At what strain along [11-20] under uniaxial stress does LuYO3 (P3m1) attain a transverse strain of 0.494 %, to within 0.050 %? Calculations with PBEsol in ABINIT are used to answer this. Within this study, a crystal can be evaluated at -1, -0.5, +0.5 and +1 % only.

The first run, at −0.5 %, gives 0.229 %. The result up to this point is too low. Given that a crystal that is stretched in one direction usually shrinks across it, the setting −1 % is examined next. It gives 0.478 %. This is within the tolerance around the target, and no further runs are needed. The search required two runs in total.